The task is to find, among 11 films that contain tellurium, the one with an ionisation energy of 4.36 eV within 0.04 eV. Calculations with PBEsol in VASP 6.6.1 treat the candidates one by one.

For each candidate, the band gap is already known from earlier calculations:

| candidate | crystal structure | film | band gap (eV) |
|---|---|---|---|
| ZnBe3Cd2Te3Se3(10-10) | P31m | 18.3 Å | 1.5 |
| CaTe(110) | rock salt | 6.7 Å | 0.9 |
| Bi3SbTe5Se(010) | Cm | 6.5 Å | 0.7 |
| AlCuTe2(11-20) | R-3m | 4.0 Å | 1.8 |
| MgCd4Te3Se2(100) | I-4m2 | 4.5 Å | 1.8 |
| Hg2TeS(11-20) | R3m | 4.4 Å | 1.3 |
| SrGeTeO6(11-20) | P312 | 5.1 Å | 1.9 |
| Zn3TeS2(10-10) | – | 10 Å, Te at the surface | 0.8 |
| Zn5TeSe2S2(100) | Imm2 | 6.0 Å | 1.4 |
| Hg2TeSe(11-20) | R3m | 4.5 Å | 1.2 |
| GeSn4Te5(100) | I4 | 9.8 Å | 0.5 |

Earlier results for films that contain tellurium show that those with a larger band gap mostly have a higher ionisation energy. This guides the choice of candidates.

Starting with Zn5TeSe2S2(100), the search obtains 5.17 eV. The value is too high, so Zn3TeS2(10-10), with a smaller band gap of 0.8 eV, comes next and gives 4.35 eV. With this match, the search concludes after two runs.